# Rb2Se (antifluorite): adjusting the biaxial strain in the (001) plane to obtain a set minimum direct gap

Using r2SCAN in GPAW 26.7.0, we searched for the biaxial strain in the (001) plane at which the minimum direct gap of Rb2Se (antifluorite) came to 2.543 eV, within 0.004 eV. The only settings at which runs could be carried out were -0.75, 0, +0.75 and +1.5 %.

At 0 %, the first calculation gave 2.522 eV.

The value was below the target. Since one run could not show the direction, a second run was made at +1.5 %, which gave 2.455 eV.

A linear estimate from the last two runs put the target at about −0.47 %. The closest setting available was −0.75 %, and the run there gave 2.544 eV.

This result was close enough to the target of 2.543 eV, and the search was stopped after three runs.